At which biaxial strain in the (0001) plane does the volume per atom of TaNbC2 (R-3m) reach 11.21 Å³, within 0.01 Å³? Calculations with PET-MAD-S 1.6 in UPET 0.3.1 answer this. We can compute the crystal only at 0, +0.75, +1.5 and +2.25 %.

A first calculation at +2.25 % yields 11.49 Å³. So far the result is too high, and physics points the way: stretching a crystal usually gives it more volume. The search therefore tries +1.5 % and obtains 11.39 Å³.

A straight line through the last two runs reaches the target at about +0.15 %. The nearest available setting is 0 %, and it gives 11.22 Å³. This result lies close enough to the target of 11.21 Å³, and the search ends after three runs.